**Reaching a target in-plane stress in WMoTe2Se2 (P3m1) through the biaxial strain in the (0001) plane**

The question is at which biaxial strain in the (0001) plane the in-plane stress of WMoTe2Se2 (P3m1) reaches -2.1 GPa, within 0.4 GPa. I answered it with rev-vdW-DF2 calculations in VASP 6.6.1. Runs are restricted to the following settings: -2, -1, +1 and +2 %.

A first calculation at +1 % returns 1.8 GPa. So far the value is too high. The next setting follows from the fact that more stretching needs more tensile stress, which points to -2 %. Its result is -3.9 GPa. From the last two runs, a linear estimate lands at about -1.1 %. At -1 %, the closest setting available, the result is -1.9 GPa. That is within the tolerance, so the search stops here.

For reference, this is the full list of runs, in the sequence they were carried out:

```
strain (%)  in-plane stress (GPa)
1                             1.8
-2                           -3.9
-1                           -1.9
```